Among 11 crystals that contain magnesium, one is sought whose Young's modulus lies within 8.0 GPa of 126.0 GPa. The Young's modulus is obtained candidate by candidate from PBEsol calculations in Quantum ESPRESSO.

The formation energy of each candidate is known from earlier calculations and is listed below.

```
candidate   structure  formation energy (eV/atom)
MgAlGaO4         Imma                      -2.630
MgZr2IN3       P4/mmm                      -1.378
MgZnCdO3         Imm2                      -1.693
MgAl2O4          Imma                      -3.008
Mg3ZnO4        P4/mmm                      -2.433
MgZnAl4S8       F-43m                      -1.155
BaSrMg4Sb4       C2/m                      -0.773
MgZnSe2           R3m                      -0.918
MgPbS2           Pmmn                      -0.962
MgCdO2            R3m                      -1.790
Ca2MgAsN       P4/mmm                      -1.057
```

In earlier results for crystals that contain magnesium, those with a higher formation energy have mostly shown a lower Young's modulus. The search makes use of this.

The first calculation, for MgPbS2, yields 84.2 GPa.

The value lies below the target, so MgZr2IN3, whose formation energy of -1.378 eV/atom is lower, is calculated next, giving 146.5 GPa.

Linear estimation from the last two results points to a formation energy near -1.241 eV/atom. MgZnAl4S8, whose formation energy is -1.155 eV/atom, is the closest left, and it gives 104.5 GPa.

Outcome: no match found. The results gathered, taken together with the rule that steered the search, place the formation energy of the wanted crystal between -1.378 eV/atom and -1.155 eV/atom. No remaining candidate has a formation energy in that interval. Closest result: MgZr2IN3, with 146.5 GPa.